Runs with PBE in VASP 6.6.1 are used to find the share of Ga replaced by Al at which GaN (wurtzite) has a lattice parameter a of 3.17 Å, to within 0.01 Å. Calculations are available only at the following settings: 0, 16.7, 50, 83.3 and 100 %.

The first setting tried is 0 %, and the value there is 3.22 Å.

With the first value too high at an end of the available range, all remaining settings lie on one side of it. Next comes 16.7 %, at which the result is 3.20 Å.

Drawing a straight line through the last two results gives about 42 % for the target. The run is made at 50 %, the nearest available setting, and yields 3.17 Å.

This value is acceptable, being within the tolerance, and the search concludes with three runs in all.